**Finding the biaxial strain in the (0001) plane that gives CaZrPd4Bi2 (R-3m) a wanted volume per atom**

Question: what biaxial strain in the (0001) plane gives CaZrPd4Bi2 (R-3m) a volume per atom of 19.82 Å³, within 0.02 Å³? Runs at several settings with PBEsol in VASP answer it. Possible runs are restricted to the settings 0, +0.5, +1 and +1.5 %.

We start at 0 % and obtain 19.69 Å³. So far the result is too low. From physics we know that stretching a crystal usually gives it more volume. Following that, the next run is at +0.5 %, which gives 19.78 Å³. The change went the right way, so we go on to +1 %. The result is 19.88 Å³. Settings +0.5 % and +1 % are neighbours, and their results bracket 19.82 Å³. Neither is close enough. The nearest result comes from +0.5 % (19.78 Å³). Linear interpolation puts the target near +0.70 %.